Using r2SCAN in the unnamed plane-wave code, we calculate the width of the top valence band of Si (diamond) at several settings of the pressure, looking for the one that gives 5.44 eV within 0.04 eV. Runs are available at -2, -1, 0, 1.8, 3, 4.2, 7, 9, 15, 18, 30, 45 and 50 GPa and at no other settings.

We start at 0 GPa and get 4.00 eV.

This falls short of the target. To find out which way to move, we make a second run at 4.2 GPa, which gives 4.18 eV.

The straight line through our last two points crosses the target near 33.6 GPa. Running at 30 GPa, the closest setting, gives 4.99 eV.

From a linear estimate through the last two runs we get about 44.3 GPa, so we run at the nearest available setting, 45 GPa. It gives 5.34 eV.

Drawing a straight line through the last two results, we expect the target near 49.3 GPa. We run at 50 GPa, the closest setting we can use, and get 5.45 eV.

That result is close enough to 5.44 eV, and we can stop.

To close this part, the following table gathers all the runs in the order they were carried out.

| pressure (GPa) | top valence band width (eV) |
|---|---|
| 0 | 4.00 |
| 4.2 | 4.18 |
| 30 | 4.99 |
| 45 | 5.34 |
| 50 | 5.45 |